Among 12 films with (11-20) faces, we look for one whose surface energy equals 1.912 J/m², within 0.060 J/m², calculating one candidate after another with PBE in GPAW. Earlier calculations give the mean nearest-neighbour distance of each candidate, as listed below.

\begin{tabular}{lrrr}
\hline
candidate & crystal structure & film & mean nearest-neighbour distance (Å) \\
\hline
SiGe2Pb(11-20) & R3m & 4.2 Å & 2.50 \\
AlInBiSb(11-20) & R3m & 4.6 Å & 2.73 \\
AlBAs2(11-20) & R3m & 9.2 Å & 2.17 \\
Si2GeC(11-20) & R3m & 7.1 Å & 2.01 \\
In2SbP(11-20) & R-3m & 8.0 Å & 2.75 \\
ZrSiC2(11-20) & R3m & 6.6 Å & 1.93 \\
TaCu(11-20) & WC type & 5.6 Å & 2.59 \\
Sc2Te2Se(11-20) & P-6m2 & 6.5 Å & 2.71 \\
CdSnTe3(11-20) & R3m & 8.7 Å & 2.86 \\
Li3P(11-20) & P6\_3/mmc & 4.2 Å & 2.42 \\
B2SbAs(11-20) & P3m1 & 7.1 Å & 2.08 \\
BP(11-20) & R-3m & 8.1 Å & 1.82 \\
\hline
\end{tabular}

The choice follows a trend in earlier results for films with (11-20) faces: where the mean nearest-neighbour distance is larger, the surface energy is mostly lower. We start with Sc2Te2Se(11-20), which gives 0.559 J/m². Since the value is too low, the next choice is ZrSiC2(11-20), with a smaller mean nearest-neighbour distance of 1.93 Å. The calculation returns 1.344 J/m². Too low, so we turn to BP(11-20), whose mean nearest-neighbour distance of 1.82 Å is smaller. It gives 1.935 J/m². With this result, the crystal matches the target, and the search finishes.